**Finding the biaxial strain in the (001) plane that gives Sc2GeTe2Se2 (I-4m2) a chosen density**

The question is which biaxial strain in the (001) plane brings the density of Sc2GeTe2Se2 (I-4m2) to 5.403 g/cm³, within 0.020 g/cm³. Runs with PBEsol in GPAW 26.7.0 are used to find it. Each calculation must use one of the settings -1.6, -0.8, 0, +0.8 and +1.6 %. Settings outside this list are not available.

The initial setting is 0 %. It gives 5.365 g/cm³. The last result was too low. The correction follows from the fact that stretching a crystal usually lowers its density. The next run was made at -0.8 %. This gave 5.444 g/cm³. No available setting gives a result within the tolerance. The target of 5.403 g/cm³ is bracketed by the neighbouring settings -0.8 % and 0 %. Of these, 0 % comes closest, with 5.365 g/cm³. A straight line through the two results meets the target at roughly -0.38 %.